# Among films with (11-20) faces: a crystal with a target electron affinity

For 12 films with (11-20) faces, an electron affinity of 2.10 eV is sought, within 0.09 eV. One candidate at a time is calculated, using HSE06@PBE in GPAW 26.7.0. The crystal structures were relaxed beforehand with r2SCAN. This is a different method.

The band gap of each candidate is known from earlier calculations. The values are listed below.

```
candidate	crystal structure	film	band gap (eV)
Zn2TeS(11-20)	R3m	4.0 Å	3.6
MgHg2S3(11-20)	P3m1	4.1 Å	2.8
AlInO3(11-20)	R3m	11.4 Å	3.3
CdPbSeS(11-20)	R3m	8.1 Å	2.2
InAlSb2(11-20)	R3m	6.7 Å	0.7
ZnCd2TeSe2(11-20)	P3m1	4.4 Å	2.8
MgZnTe2(11-20)	P3m1	6.6 Å	3.0
MgPbSe2(11-20)	R-3m	6.1 Å	0.8
KLuS2(11-20)	R-3m	4.0 Å	4.0
NaYS2(11-20)	R-3m	4.0 Å	4.1
ZnCdTeSe(11-20)	R3m	4.3 Å	2.9
AlGa4As5(11-20)	R3m	8.1 Å	1.7
```

Among films with (11-20) faces, a larger band gap has mostly been found together with a smaller electron affinity. The choice of candidates is guided by this.

The first candidate is InAlSb2(11-20). Its electron affinity comes out as 4.40 eV. The value is too high. The next candidate, NaYS2(11-20), has a larger band gap (4.1 eV). For it, 2.15 eV is obtained. This crystal is accordingly the one looked for, and no further crystals are examined.